# Which of the crystals that contain molybdenum has the wanted density?

Among 11 crystals that contain molybdenum, I look for one with a density of 6.833 g/cm³, allowing 0.090 g/cm³ either way. Each candidate is calculated separately with LDA in SIESTA. I do not need to calculate the mean atomic mass. It is known for all candidates and listed here.

| candidate | mean atomic mass (u) |
|---|---|
| Mo2Se3S (P3m1) | 76.81 |
| MoSn2Se6 (R-3) | 89.69 |
| NbMo3 (R-3m) | 95.19 |
| Ti2NbMoC4 (Cmm2) | 41.58 |
| MoSeS (P3m1) | 68.99 |
| TaMo3Te8 (P-6m2) | 124.13 |
| WMo3Te8 (Imm2) | 124.37 |
| ZnCdMo2O8 (P2) | 41.47 |
| MoTe4Br (P-1) | 114.38 |
| MoSnS4 (P-6m2) | 57.15 |
| NbMoSe4 (P-6m2) | 84.12 |

For crystals that contain molybdenum, earlier results suggest that the density is mostly higher where the mean atomic mass is higher. I let this guide the search.

1. The first candidate is ZnCdMo2O8. Its density comes out as 6.129 g/cm³.
2. To bring the value up, I go to a crystal with a higher mean atomic mass: MoSeS (68.99 u). It gives 6.316 g/cm³.
3. Too low, so the next candidate should have a higher mean atomic mass. I pick NbMoSe4, with 84.12 u, which gives 6.878 g/cm³.

This is the crystal I was looking for, so the search ends here.